The question is at which share of Zn replaced by Cd the maximum zone-centre vibration frequency of ZnS (zinc blende) reaches 297.14 cm⁻¹, within 2.00 cm⁻¹. I answered it with PBEsol calculations in the unnamed plane-wave code. We can only run the calculations at 0, 25, 50, 75 and 100 %.

Run one, at 0 %: 323.31 cm⁻¹. With the first run at the limit of the range giving a value that was too high, every remaining setting lies on one side of it. Next in line was 50 %, which gave 305.30 cm⁻¹.

The linear estimate from the last two runs is about 73 %. The closest setting available is 75 %, giving 297.54 cm⁻¹. This meets the target of 297.14 cm⁻¹ within the tolerance, and the search stops after three runs.